This brief records a search for the biaxial strain in the (001) plane that brings the volume per atom of Y4Ti2MnCuO12 (P-1) to 11.97 Å³, to within 0.02 Å³, using MACE-MPA-0 as implemented in MACE 0.3.16. The runs were restricted to -4.5, -3, -1.5 and 0 %, and no other settings can be evaluated.

Starting at -1.5 %, the value obtained is 11.79 Å³.

At this stage the result is too low. It is known that stretching a crystal usually gives it more volume. The search therefore moves to 0 %, where the value is 11.97 Å³.

The value is sufficiently close to the target of 11.97 Å³, and the search is complete after two runs.